## The pressure required for a chosen density in Ti2VCu3 (P3m1)

In this exercise, the pressure is varied until the density of Ti2VCu3 (P3m1) equals 7.442 g/cm³ within 0.020 g/cm³. The values are calculated with LDA using the unnamed code. Calculations are available only at the following settings: 0, 2, 4, 6 and 8 GPa.

At 0 GPa, the initial run gives 7.350 g/cm³.

Because pressure raises the density, a result that is too low tells us on which side of the current setting to look. The next run uses 2 GPa and yields 7.443 g/cm³.

This agrees with the target within the tolerance, and the search concludes.

By interpolation between the runs, a value of precisely 7.442 g/cm³ would be expected at about 1.98 GPa.